For Sn4Se3S5 (single layer), we searched for the biaxial strain in its plane at which the band gap equals 1.12 eV to within 0.01 eV, using PBEsol as implemented in GPAW 26.7.0. The setting can take only the values 0, +1.2, +2.4 and +4.8 %, and no other values were available for the calculations.

We started at 0 %, which gives 0.92 eV.

Because the first run was made at an extreme setting and its value came out too low, the search can move in one direction only. With +2.4 %, the result is 1.02 eV.

Fitting a straight line to the last two points gives an estimate of about +4.8 %. The next run is at the nearest available setting, +4.8 %, and gives 1.12 eV.

This is within the tolerance of the target, and the search ends here.